Task: find the strain along [001] under uniaxial stress that brings the minimum direct gap of HfSi3O8 (C2) to 5.140 eV. The result may deviate by 0.004 eV. We compute with PBE in GPAW. We can run the calculation at -1.6, -0.8, 0, +0.8 and +1.6 %, and at no other setting.

We start at 0 %. The result is 5.131 eV.
Too low. A single run cannot show the direction. The next run is at -1.6 %. It yields 5.176 eV.
The runs at -1.6 % and 0 % lie on either side of the target. A run at -0.8 %, between them, follows. It returns 5.153 eV.
The settings -0.8 % and 0 % are neighbours. The target 5.140 eV lies between their results. Neither result is within the tolerance. The closest is 0 %, with 5.131 eV. A straight line between the two results reaches the target at about -0.33 %.